Among 9 crystals that contain chromium, the aim was to find one whose maximum atomic spin moment is 2.13 μB, give or take 0.03 μB. Each candidate was calculated in turn with SCAN, using VASP. From earlier calculations, the density of states near the Fermi level of each candidate is as follows:

| candidate | structure | DOS within 0.2 eV of the Fermi level (states/eV per atom) |
|---|---|---|
| ZrHfCrN3 | I4mm | 0.285 |
| BaCrO3 | cubic perovskite | 0.706 |
| Cr3GaP | Pm-3m | 0.671 |
| CrN | rock salt | 0.185 |
| Ti4CrN5 | R-3m | 0.695 |
| HfTiCrN3 | I4mm | 0.320 |
| TiVCrN3 | P3m1 | 0.434 |
| Cr4CN3 | Pm-3m | 0.401 |
| LaCrGe3 | P6_3/mmc | 0.403 |

For crystals that contain chromium, previous results suggest that where the density of states near the Fermi level is higher, the maximum atomic spin moment is mostly smaller. I let that guide the search.

The search began with Cr4CN3, giving 2.78 μB. Being above the target, this pointed towards a higher density of states near the Fermi level, so I took TiVCrN3 next, with a density of states near the Fermi level of 0.434 states/eV per atom, and got 2.70 μB. Drawing a straight line through the two latest results gives about 0.669 states/eV per atom for the density of states near the Fermi level. Cr3GaP, at 0.671 states/eV per atom, is the nearest of the remaining crystals, and its result was 2.88 μB. The value for Cr3GaP moved away from the target rather than towards it, a sign that the density of states near the Fermi level alone doesn't decide things. With the result too high, I turned to BaCrO3, which has a higher density of states near the Fermi level (0.706 states/eV per atom), and obtained 2.11 μB. So this is the crystal in question, and the search ended after four runs.